### Looking through films that contain nitrogen for a given ionisation energy

Of 9 films that contain nitrogen, I want the one whose ionisation energy is 7.84 eV, within 0.06 eV. Calculations with HSE06@PBE in GPAW 26.7.0 are done for one candidate at a time. The crystal structures had been relaxed with PBEsol before these calculations.

The band gap of each candidate is known from earlier calculations and is listed below.

\begin{tabular}{lrrr}
\hline
candidate & crystal structure & film & band gap (eV) \\
\hline
Al3P2N(110) & – & 12 Å, N at the surface & 1.32 \\
B4PN3(010) & Cm & 4.1 Å & 2.75 \\
AlAsN2O(010) & Cc & 11.6 Å & 3.64 \\
GaInN2(100) & Pmn2\_1 & 10.0 Å & 1.82 \\
Ga5InN6(10-10) & P31m & 4.9 Å & 2.34 \\
Al3InN4(11-20) & P3m1 & 8.0 Å & 2.52 \\
Ga2AsN(010) & Cm & 5.3 Å & 2.04 \\
Ge2N2O(010) & Cc & 5.4 Å & 3.91 \\
AlGa3In2N6(10-10) & P31m & 4.9 Å & 1.85 \\
\hline
\end{tabular}

The choice is guided by earlier results for films that contain nitrogen. In these, crystals with a larger band gap mostly also have a higher ionisation energy.

Ga5InN6(10-10) is calculated first and gives 6.62 eV.

Since the value is too low, a larger band gap is needed. AlAsN2O(010) has 3.64 eV and gives 7.30 eV.

Too low, so I pick Ge2N2O(010), whose band gap is larger at 3.91 eV. Its result is 7.81 eV.

This is the crystal that was looked for, so the search ends here.